In this exercise, we look for the biaxial strain in the (010) plane at which CrAgO2 (C2/m) has a strain normal to the plane of 0.633 %, to within 0.100 %. The calculations use PBEsol in VASP 6.6.1. In this exercise, calculations are limited to -1.5, -0.75, +0.75 and +1.5 %.

Starting at -1.5 %, we obtain 1.208 %. The current value is too high. We know that a crystal that is stretched in a plane usually gets thinner across it. That points to -0.75 % as the next setting, and it gives 0.586 %. We are within the tolerance now, so the search stops here after two runs.